We wish to identify which of 9 crystals of space group I-4 comes within 0.10 eV of a band gap of 3.43 eV. Each candidate is calculated separately in GPAW 26.7.0 with revPBE. The crystal structures used here had previously been relaxed with PBEsol. To guide the search we use the mean atomic mass, which is known for each candidate and shown in the following table.

```
candidate   mean atomic mass (u)
LaScTaNbO8                    49
AlInCu2Se4                    73
Li3AgH8N4                     12
ZrHfSiGeO8                    42
GaCdSbS4                      62
AlGaIn2N4                     48
AlPO4                         20
AlCdSbS4                      56
InCdSbS4                      68
```

Within crystals of space group I-4, earlier results show that the band gap is mostly smaller when the mean atomic mass is higher. This observation guides the choice that follows.

For the first run we choose ZrHfSiGeO8, and obtain 4.24 eV. The result lies above the target. We therefore turn to LaScTaNbO8, which has a higher mean atomic mass of 49 u, and obtain 3.65 eV. This is too high, so we next choose a crystal with a higher mean atomic mass: AlCdSbS4, whose mean atomic mass is 56 u. It gives 0.99 eV. At this point the search has no crystal to propose. With 3.43 eV as the goal, the results so far and the rule we followed indicate a mean atomic mass between 49 u and 56 u for the wanted crystal. None of the remaining candidates has a value in that range. For reference, the closest result was that of LaScTaNbO8, at 3.65 eV.